# Matching a target change in volume per atom within point defects in crystals that contain carbon

Which of 13 point defects in crystals that contain carbon reaches a change in volume per atom of 1.46 % within 0.10 %? We answer this by calculating each candidate in turn with PET-OMat-S in UPET. The following table collects the distance to the site's neighbours of the candidates, taken from earlier calculations.

| candidate | crystal structure | defect | mean distance to neighbours (Å) |
|---|---|---|---|
| MgBC | P-6m2 | 25% Cl | 2.53 |
| TiC | rock salt | Mo-doped, cell of 32 atoms | 2.16 |
| Si4Ge2C | Cm | Co-doped, cell of 28 atoms | 1.89 |
| TaC | rock salt | N-doped, cell of 32 atoms | 2.30 |
| TaSi2C3 | P3m1 | Al-doped, cell of 24 atoms | 2.03 |
| Si6GeC5 | Pmm2 | Al-doped, cell of 48 atoms | 2.02 |
| Ti2CN | R-3m | 25% W | 2.18 |
| CsCuC2 | P4_2/mmc | N-doped, cell of 32 atoms | 1.19 |
| Ta3NbC2 | P2/m | 25% B | 2.24 |
| SnC | P3m1 | Sb-doped, cell of 30 atoms | 2.17 |
| Sc2BC2 | I4/mmm | Ti-doped, cell of 25 atoms | 2.24 |
| Hf3W3C5 | Cm | 16.7% Ta | 2.22 |
| Hf3TiC4 | Cmmm | Zr-doped, cell of 32 atoms | 2.32 |

Earlier results for point defects in crystals that contain carbon show that those with a larger distance to the site's neighbours mostly have a larger change in volume per atom. This guides the choice of candidates. We begin with N-doped CsCuC2, which gives −0.46 %. Since the value lies below the target, we choose a larger distance to the site's neighbours and calculate Al-doped Si6GeC5 (2.02 Å), which gives 0.65 %. The value falls short, so we move to Al-doped TaSi2C3, with a larger distance to the site's neighbours of 2.03 Å. It returns −1.35 %. Against expectation from the distance to the site's neighbours, the value for Al-doped TaSi2C3 lies further from the target. We carry on with the search. Since the value lies below the target, we choose a larger distance to the site's neighbours and calculate Sb-doped SnC (2.17 Å), which gives −0.13 %. A linear estimate from the last two results suggests a distance to the site's neighbours of about 2.35 Å. Among those left, Zr-doped Hf3TiC4 is nearest, at 2.32 Å. Its result is 1.48 %. This crystal is the one the search looks for, so it ends here.